**Search for the biaxial strain in the (0001) plane at which SnS2 (R-3m) reaches a target volume per atom**

For SnS2 (R-3m), the biaxial strain in the (0001) plane is varied until the volume per atom comes within 0.050 Å³ of 22.793 Å³, with each setting calculated in the unnamed plane-wave code at the r2SCAN+D3(BJ) level. Runs are restricted to the settings -1.6, -0.8, 0, +0.8 and +1.6 %.

The search is started at 0 %, where 23.022 Å³ is found. Because stretching a crystal usually gives it more volume and the current value is too high, -1.6 % is chosen for the next run. It yields 22.545 Å³. The last two runs are joined by a straight line, which meets the target at roughly -0.77 %. A run at -0.8 %, the nearest available setting, yields 22.786 Å³. This result is accepted as within the tolerance, and the search is concluded.